This search goes through 9 crystals that contain zinc to find one with a maximum zone-centre phonon frequency without LO shift of 338.6 cm⁻¹, within 4.0 cm⁻¹. The maximum zone-centre phonon frequency without LO shift is calculated with PET-MAD-S 1.6 in UPET, one candidate at a time. From earlier calculations we already know the bulk modulus of each candidate. The table lists them.

| candidate | bulk modulus (GPa) |
|---|---|
| MgZn2BeS4 (R3m) | 72.4 |
| ZnCdHgTe3 (Imm2) | 41.4 |
| Zn4TeSe2S (P3m1) | 59.3 |
| ZnHgSe2 (P6_3mc) | 52.1 |
| ZnAl7 (R-3m) | 83.7 |
| NaZnP (P6_3mc) | 40.6 |
| Zn2CdHg3S6 (P3m1) | 60.8 |
| Zn3CdSeS3 (Pm) | 67.0 |
| ZnHgS2 (P3m1) | 62.7 |

Earlier results for crystals that contain zinc show that those with a higher bulk modulus mostly have a higher maximum zone-centre phonon frequency without LO shift. We can use this to guide the choice.

To start, we calculate ZnHgSe2 and obtain 227.3 cm⁻¹. This is too low, so a crystal with a higher bulk modulus is taken next: Zn3CdSeS3, with 67.0 GPa. It gives 327.8 cm⁻¹. A straight line through the last two results puts the target at a bulk modulus of about 68.6 GPa. Among the crystals left, MgZn2BeS4 comes nearest (72.4 GPa), and it gives 612.2 cm⁻¹. So far the search has not found a match. From the results and the rule that guided the search, the crystal we want should have a bulk modulus between 67.0 GPa and 72.4 GPa, yet none of the remaining candidates falls in that range. The closest result came from Zn3CdSeS3, with 327.8 cm⁻¹.